### Share of Ti replaced by Zr as a means of adjusting the mean nearest-neighbour distance of TiCoSb (half-Heusler)

We searched for the share of Ti replaced by Zr at which the mean nearest-neighbour distance of TiCoSb (half-Heusler) equals 2.551 Å to within 0.004 Å. All runs used PET-OMat-S as implemented in UPET 0.3.1. No setting other than 0, 25, 50, 75 and 100 % is accessible to the calculations.

The first run, at 25 %, gave 2.564 Å. The result exceeded the target. A second run at 75 % was needed to see which way to move, and it gave 2.607 Å. From the last two runs, a linear estimate puts the target at about 10 %. The run at the nearest setting, 0 %, yielded 2.551 Å. This meets the tolerance. In total, the search required three runs.

The following table summarizes every run in the sequence in which it was carried out.

| share replaced (%) | mean nearest-neighbour distance (Å) |
|---|---|
| 25 | 2.564 |
| 75 | 2.607 |
| 0 | 2.551 |